**Solving for share of Sn replaced by Pb at a prescribed formation energy of SiGeSn (Cm)**

Question: at which share of Sn replaced by Pb does the formation energy of SiGeSn (Cm) reach 0.089 eV/atom, within 0.008 eV/atom? Answered by calculations with r2SCAN in VASP. Only the settings 0, 25, 50, 75 and 100 % are available for calculation.

Starting at 50 %: 0.171 eV/atom.

Since the value is too high and one run cannot show the direction, the next run is at 0 %. It gives 0.088 eV/atom.

This is within the tolerance, and the search ends.

Interpolation between the runs places exactly 0.089 eV/atom at about 0.6 %.